**Finding a crystal with a given minimum direct gap among crystals of three elements**

The question was which of 15 crystals of three elements has a minimum direct gap of 2.445 eV, within 0.090 eV. The minimum direct gap was calculated with PBEsol+D3(BJ) in GPAW, for one candidate at a time. Structural relaxation had been carried out beforehand with r2SCAN+D3(BJ).

Known values of the mean atomic mass for all candidates are listed below.

| candidate | mean atomic mass (u) |
|---|---|
| GaInS3 (Cmc2_1) | 56.14 |
| Ga3In5Se8 (P3m1) | 88.44 |
| H3SeC4 (P2_1/c) | 16.25 |
| SrPbH4 (P4/nmm) | 49.81 |
| Cu2SO4 (Fddd) | 31.88 |
| Te6H2C7 (P-1) | 56.78 |
| Ga2TeSe (P-6m2) | 86.50 |
| BiSbSe3 (Cm) | 113.53 |
| In2SeS (Pm) | 85.17 |
| Al2TeSe (P-6m2) | 65.13 |
| GaCuBr4 (P2/m) | 75.48 |
| SrPbCl4 (P4/nmm) | 72.77 |
| Sn2SeS3 (P3m1) | 68.76 |
| BiSbTe3 (Cm) | 142.71 |
| ZnGeCl6 (C2) | 43.84 |

Earlier results for crystals of three elements show that those with a higher mean atomic mass mostly have a smaller minimum direct gap, and this was used to guide the choice of candidates.

First, Ga3In5Se8 was calculated, with a result of 0.400 eV. To bring the result up, H3SeC4 was taken next, as its mean atomic mass of 16.25 u is lower. It gave 2.478 eV. This crystal is therefore the one that was looked for, and the search was ended there.